The aim is to find the biaxial strain in the (0001) plane at which the minimum direct gap of Mo2TeSe3 (P3m1) equals 0.969 eV to within 0.010 eV. Calculations were performed with rev-vdW-DF2 in VASP 6.6.1. Within this data set, the setting takes the values -0.8, 0, +0.8 and +1.6 % only.

The initial calculation at +1.6 % yields 0.891 eV.

An end setting was used first and its value is too low. Only one side is left to search, and +0.8 % comes next, with 0.967 eV. This value lies within the tolerance of the target, and the search stops here.